Among 10 crystals of two elements, a crystal with a band gap of 3.9 eV, within 0.1 eV, was sought. Candidates were calculated one after another with HSE06 in ABINIT 10.8.3. The known values of mean atomic mass for the candidates were:

```
candidate,mean atomic mass (u)
AlN (zinc blende),20.49
TlI (CsCl type),165.64
BAs (zinc blende),42.87
TlCl (CsCl type),119.91
NaI (rock salt),74.95
BeS (zinc blende),20.54
KCl (rock salt),37.27
MgS (rock salt),28.18
ZnS (zinc blende),48.72
SnS2 (CdI2 type),60.94
```

The choice of candidates followed earlier results for crystals of two elements, in which a higher mean atomic mass mostly came with a smaller band gap.

First, AlN was calculated, giving 4.6 eV. This was too high, so a crystal with a higher mean atomic mass came next: BAs, with 42.87 u. It gave 1.9 eV. The linear estimate from the last two results pointed to a mean atomic mass of about 26.29 u, and MgS, whose mean atomic mass was 28.18 u, came closest of the remaining crystals. It gave 3.8 eV. With this result, the crystal that had been sought was found after three runs.